Our target is an estimated Vickers hardness of 21.1 GPa, with a tolerance of 0.1 GPa. The candidates are 11 crystals that contain arsenic. We compute their estimated Vickers hardnesses one by one with r2SCAN+D3(BJ) in VASP 6.6.1.

The table lists the volume per atom of each candidate. These values come from earlier calculations.

```
candidate,structure,volume per atom (Å³)
AlAs,Pa-3,20.80
Ga3As2P,Imm2,21.57
Ga2AsP,P-4m2,21.21
Al4Ga2Sb3As3,Pm,25.64
Al4As3P,P-43m,21.95
AlAs,zinc blende,22.57
Al4SbAs3,P-43m,24.12
GaAs,zinc blende,22.43
BAs,zinc blende,13.54
AlGaIn2As4,Pmm2,25.15
InAs,zinc blende,28.09
```

Earlier results give us a guide for crystals that contain arsenic. In them, the volume per atom and the estimated Vickers hardness mostly move in opposite directions. So a larger volume per atom points to a lower estimated Vickers hardness.

1. A first calculation for Al4Ga2Sb3As3 yields an estimated Vickers hardness of 5.8 GPa.
2. Too low. Next comes AlAs (Pa-3), with a smaller volume per atom of 20.80 Å³. It yields 7.7 GPa.
3. That value is too low. A smaller volume per atom should help, so we try BAs (13.54 Å³). The result is 21.1 GPa.

The result agrees with the target 21.1 GPa within the tolerance. The search ends with this crystal after three runs.